In this exercise, the minimum direct gap of 11 films that contain hafnium is calculated one at a time with PBE in CP2K until one comes within 0.1 eV of 3.1 eV. For each candidate, the mean nearest-neighbour distance was obtained in earlier calculations. The values are collected here.

```
candidate,crystal structure,film,mean nearest-neighbour distance (Å)
HfTiO4(100),C2,7.3 Å,1.8797
ZrHfSe2O2(010),–,"7 Å, Se at the surface",2.2353
HfC(110),zinc blende,10.7 Å,2.1252
HfGeO4(001),I4_1/a,10.4 Å,1.8510
HfSnO4(001),P2/c,10.6 Å,2.0577
BaHfS3(11-20),P3m1,4.4 Å,2.5019
ZrHfO4(100),Cmmm,10.2 Å,2.0206
Hf3Se2O4(001),–,"8 Å, Se at the surface",2.1505
HfO2(001),–,"8 Å, O at the surface",1.9806
CaHfTeO2(100),I4mm,7.6 Å,2.2361
HfSnS4(110),Imma,5.2 Å,2.4234
```

In earlier results for films that contain hafnium, crystals with a larger mean nearest-neighbour distance mostly show a smaller minimum direct gap. That is the rule used here to select candidates.

As a first candidate, HfC(110) gives 0.4 eV.

Since the result is too low, we pick a crystal with a smaller mean nearest-neighbour distance, namely HfGeO4(001) (1.8510 Å), and get 3.7 eV.

From a linear estimate based on the last two results, the target lies near a mean nearest-neighbour distance of 1.9009 Å. We take HfTiO4(100) (1.8797 Å) and get 3.1 eV.

That is within the tolerance, so this crystal is the answer, found after three runs.